For Fe13Sn3 (Pm-3m), I searched for the pressure that gives a volume per atom of 12.86 Å³ within 0.04 Å³, using calculations with MACE-MPA-0 in MACE 0.3.16. Only 0, 2.5, 5 and 10 GPa could be used as settings in my runs.

My first run, at 10 GPa, gave 12.55 Å³.

Because pressure lowers the volume per atom, and my value was too low, I tried 5 GPa next and obtained 12.88 Å³. That is close enough to the target of 12.86 Å³, and the search ended after two runs.